We wish to determine the pressure for which NbO2 (rutile) has a volume per atom of 12.07 Å³, allowing a tolerance of 0.02 Å³. Each trial is a calculation with PBE, carried out in VASP 6.6.1. The search is restricted to the settings at which runs can be performed, namely 0, 2, 4, 6 and 8 GPa.

The calculation at 0 GPa, our starting point, gives 12.27 Å³.

As the value found so far is too high and pressure lowers the volume per atom, the search continues with 2 GPa. The result at this setting is 12.17 Å³.

A straight line through the last two runs reaches the target at about 4.0 GPa. The nearest available setting is 4 GPa, which gives 12.07 Å³.

This agrees with the target within the tolerance, and the search concludes.